At what strain along [001] under uniaxial stress does the minimum direct gap of MgF2 (rutile) reach 6.78 eV, within 0.01 eV? We answer this with calculations using PBEsol in GPAW. Only the following settings are available for runs: -2, -1, 0, +1 and +2 %.

The first run, at 0 %, gives 6.87 eV. The first value lies above the target. To learn which way to move, we add a run at +2 %, giving 6.78 eV. Since this is within the tolerance, the search is finished after two runs.